# Finding a desired band gap among crystals that contain oxygen

This search covers 13 crystals that contain oxygen. We seek a band gap of 2.605 eV within 0.200 eV. Each candidate is calculated in turn with r2SCAN+rVV10 in the unnamed code. Earlier calculations give the mean nearest-neighbour distance of each candidate:

```
candidate  structure  mean nearest-neighbour distance (Å)
HfO2        P4_2/nmc                               2.0595
Sc3O          P6_322                               2.2393
Y3O           P6_322                               2.4438
ThZrTiO6          Cm                               1.9953
SnO2        P4_2/nmc                               2.0179
ZnCd5O6         P31m                               2.0898
MgSn3O4         Amm2                               2.0894
Mg3Sn5O8        P4mm                               2.0539
HfSn3O8        I-42m                               2.0107
CdSn3O4         Amm2                               2.1632
SrZrAl2O6        R32                               1.9529
Ta2O5           Cmmm                               1.9301
AsH5C4SO4        P-1                               1.2689
```

This trend holds for crystals that contain oxygen in earlier results: a larger mean nearest-neighbour distance mostly means a smaller band gap. It guides the next choice.

1. For CdSn3O4, the first candidate, the band gap is 0.000 eV.
2. Below the target, the search moves to a smaller mean nearest-neighbour distance and takes Ta2O5 (1.9301 Å). This gives 2.685 eV.

This crystal is the one sought, and the search stops.